The question addressed here is what pressure gives YB2 (P6/mmm) a density of 5.297 g/cm³, within 0.020 g/cm³. It is answered by a sequence of PBE calculations in GPAW. Calculations are available only at the following settings: 0, 4, 8 and 12 GPa.

At 12 GPa, the initial calculation yields 5.414 g/cm³. So far the result is too high. It is known that pressure raises the density. The search therefore moves to 4 GPa, which yields 5.196 g/cm³. The straight line defined by the last two runs meets the target at approximately 7.7 GPa. The next run is therefore made at 8 GPa, the nearest available setting, giving 5.308 g/cm³. The result is within the tolerance, so no further run is needed. In total, three runs were made.